Question: which of 11 crystals of three elements has a maximum zone-centre phonon frequency without LO shift of 2005.88 cm⁻¹, within 20.00 cm⁻¹? The maximum zone-centre phonon frequency without LO shift is calculated with PBEsol in VASP, one candidate at a time.

Earlier calculations already provide the mean nearest-neighbour distances of the candidates, shown here:

| candidate | structure | mean nearest-neighbour distance (Å) |
|---|---|---|
| Mg2SeS | R3m | 2.478 |
| TiNbRu6 | P4/mmm | 2.692 |
| FeSiAs | half-Heusler | 2.377 |
| Zn4GeBr4 | P-43m | 2.628 |
| Mg3Zn2O5 | C2/m | 2.106 |
| Ga5AsP4 | I-4 | 2.362 |
| BaCN2 | R-3m | 1.624 |
| Ga2PtRh | P4/mmm | 2.629 |
| Na2CuBr3 | P-3m1 | 2.803 |
| Sr2HN | R-3m | 2.627 |
| AuAsS | Pnma | 2.336 |

Among crystals of three elements, those whose mean nearest-neighbour distance is larger have mostly shown a lower maximum zone-centre phonon frequency without LO shift in earlier results. The search uses this as a guide.

Starting with Mg2SeS, the calculated maximum zone-centre phonon frequency without LO shift is 338.88 cm⁻¹. The result is too low. Next comes BaCN2, whose mean nearest-neighbour distance is smaller (1.624 Å). It gives 2008.46 cm⁻¹. That matches the target of 2005.88 cm⁻¹, so this is the crystal sought, found after two runs.